# Target ionisation energy of W2Se3S (single layer) reached through the biaxial strain in its plane

Calculations with PBE in the unnamed plane-wave code are used to find the biaxial strain in its plane at which W2Se3S (single layer) has an ionisation energy of 5.193 eV, to within 0.009 eV. Calculations are available for -2, -1, 0, +1 and +2 % only.

Starting at +2 %, a value of 5.297 eV is obtained.
The first run was made at the extreme setting and gave a value that is too high, so only settings on one side remain. The next run, at 0 %, gives 5.210 eV.
The change was in the right direction but too small. A run further on, at -1 %, gives 5.167 eV.
No setting meets the target. The neighbouring settings -1 % and 0 % give results on either side of 5.193 eV, but neither lies within the tolerance. The closer of the two is 0 %, with 5.210 eV. Linear interpolation between them reaches the target at about -0.4 %.